**Adjustment of share of Ti replaced by Si to set the lattice parameter c of BaTiO3 (R3m)**

The share of Ti replaced by Si is sought at which BaTiO3 (R3m) has a lattice parameter c of 7.133 Å, with a tolerance of 0.007 Å. Calculations with r2SCAN in the unnamed code decide the question. Runs can be performed at 0, 7.14, 11.11 and 25 %, and at no other setting.

The search begins at 11.11 %, where the value obtained is 7.027 Å. This is too low. A single run does not show the direction of change, so a second run is made at 7.14 %, giving 7.011 Å. The previous step went the wrong way. Reversing direction, a run at 25 % gives 7.135 Å. With this result the target of 7.133 Å is reached within the tolerance, and the search stops.